14 crystals with the fcc structure. Looking for a Young's modulus of 225 GPa (within 20 GPa). One calculation per candidate, MACE-MPA-0 in MACE 0.3.16.

The table lists the volume per atom for each candidate. These values come from earlier calculations.

| candidate | volume per atom (Å³) |
|---|---|
| Pd | 15.52 |
| Pm | 34.57 |
| Mg | 22.91 |
| Rh | 14.15 |
| Tc | 14.69 |
| In | 27.21 |
| Cu | 12.06 |
| Sc | 24.72 |
| Ru | 14.04 |
| Ni | 10.92 |
| Ac | 45.16 |
| Pt | 15.72 |
| Au | 18.08 |
| Ir | 14.34 |

We pick using a trend seen before in crystals with the fcc structure. Those with a larger volume per atom mostly have a lower Young's modulus. The trend is not assumed beyond crystals with the fcc structure.

1. First candidate: Ir. Young's modulus: 584 GPa.
2. Over target, so larger volume per atom next. Candidate In, volume per atom 27.21 Å³. Result: 9 GPa.
3. Linear estimate for volume per atom: 22.38 Å³. Mg is closest among those left, with 22.91 Å³. Value 38 GPa.
4. This is below the target, so a crystal with a smaller volume per atom is next: Tc, with 14.69 Å³. It gives 221 GPa.

So this crystal meets the target of 225 GPa. Search finished after four runs.